### TaNb3P4 (Pmm2): biaxial strain in the (010) plane needed for a given density

Looking for the biaxial strain in the (010) plane that gives TaNb3P4 (Pmm2) a density of 7.70 g/cm³ (within 0.02 g/cm³). Using MACE-MPA-0 in MACE 0.3.16. The available settings are -1.2, 0, +1.2 and +2.4 %. Nothing in between can be run.

At 0 % the value is 7.81 g/cm³.

Value too high at this point. Stretching a crystal usually lowers its density, so we try +1.2 % next. The run gives 7.69 g/cm³.

Target met. +1.2 % gives 7.69 g/cm³. Total: two runs.